Screening crystals that contain gallium for a wanted minimum direct gap

Among 10 crystals that contain gallium, the goal is a minimum direct gap of 0.549 eV, within 0.020 eV. Candidates are calculated individually with r2SCAN+D3(BJ) using GPAW 26.7.0. Before these calculations, the structures had been relaxed with a different method, PBE+D3(BJ).

As a guide, the mean atomic mass of all candidates is listed here.

```
candidate	structure	mean atomic mass (u)
GaInSeS	P-6m2	73.89
Ga3Se3N	P-62m	65.73
GaCuBr4	P2/m	75.48
GaInSe2	Cm	85.62
Ga2TeSe	P-6m2	86.50
Ga8Te3Se3S2	Pm	77.60
Ga2In2TeSe3	P3m1	91.70
GaTe	P-6m2	98.66
GaInTe2	R3m	109.94
GaInTe2	P6_3mc	109.94
```

To choose the next candidate, it helps that for crystals that contain gallium a higher mean atomic mass has mostly gone with a smaller minimum direct gap in earlier results. I started with GaInSeS, whose minimum direct gap comes out as 1.059 eV. Too high, so the next choice is Ga2In2TeSe3, whose mean atomic mass is higher at 91.70 u. The result is 0.533 eV. This crystal matches the target within tolerance, which ends the search.